Calculations with PBE in VASP 6.6.1 serve to determine the pressure at which Sr3SiSe (P3m1) reaches a lattice parameter a of 4.97 Å, within 0.01 Å. Calculations can be carried out only at the following settings: 0, 1, 2 and 4 GPa.

A first run at 1 GPa yields 4.93 Å.

At this stage the value is too low. Given that pressure usually shortens the lattice parameters, 0 GPa is the setting to try next, and it gives 4.97 Å. The target of 4.97 Å is met at 0 GPa, with 4.97 Å, after two runs.